This report covers a search for the thickness of a film with (001) faces that gives Fe (bcc) a work function of 3.935 eV within 0.005 eV, based on PBEsol calculations in GPAW. Runs can only be made at the following settings: 4.2, 7, 9.8 and 12.5 Å.

Starting at 12.5 Å, the result is 4.045 eV. Setting 7 Å was chosen next. The first run, at the end of the available range, had given a value above the target, which leaves only settings on one side. The run with 7 Å gives 4.003 eV.

The change was in the right direction but too small, so 4.2 Å is run next and gives 3.938 eV. This agrees with the target within tolerance, which ends the search.